To find the biaxial strain in the (001) plane that gives CaLaAuSi3 (Amm2) a density of 5.80 g/cm³ (within 0.01 g/cm³), I ran the chgnet package with CHGNet 0.3.0 at several settings. We can only run it at -2.25, -1.5, -0.75 and 0 %.

First I tried 0 %. The result was 5.77 g/cm³. We are too low at this point. It is known that stretching a crystal usually lowers its density. That points to −1.5 %, which gives 5.84 g/cm³.

From the last two runs, a linear estimate gives roughly −0.64 %. So I ran −0.75 %, the nearest setting. That gave 5.80 g/cm³. This lies within the tolerance of the target. The search took three runs.